Among 16 crystals that contain indium, we look for an effective electron mass of 0.55 mₑ, within 0.02 mₑ. Calculations with PBEsol in Quantum ESPRESSO 7.5 handle one candidate at a time.

The band gap of every candidate is known from previous calculations. Here they are.

```
candidate           band gap (eV)
YAl2InN4 (Cm)               1.471
InCl (rock salt)            1.030
AlGaIn3N5 (Cm)              0.385
YAlInN3 (C2/m)              1.501
Sc2AlGaInN5 (Imm2)          1.408
Y2AlIn2N5 (R-3m)            1.369
YGaInN3 (Cm)                1.706
Ga4In2AsP5 (Cm)             0.507
ScAl2InN4 (I-4)             2.517
Al2InP3 (P3m1)              1.165
Al7InP8 (R3m)               0.900
Y3Sc2InN6 (Pm)              0.512
Rb2NaInF6 (Fm-3m)           5.484
AlIn7AsP7 (Pm)              0.568
YAlIn2N4 (Pmm2)             0.296
InOF (R-3m)                 1.431
```

The choice of candidates draws on a trend seen in crystals that contain indium. There, a larger band gap mostly goes with a larger effective electron mass.

The search opens with Y3Sc2InN6. Its effective electron mass is 0.24 mₑ. The result is too low. The next pick is ScAl2InN4, with a larger band gap of 2.517 eV. It returns 0.31 mₑ. That is too low, so the next candidate should have a larger band gap. The choice is Rb2NaInF6, whose band gap is 5.484 eV. It gives 0.55 mₑ. The result falls within the tolerance. This is the crystal the search set out to find.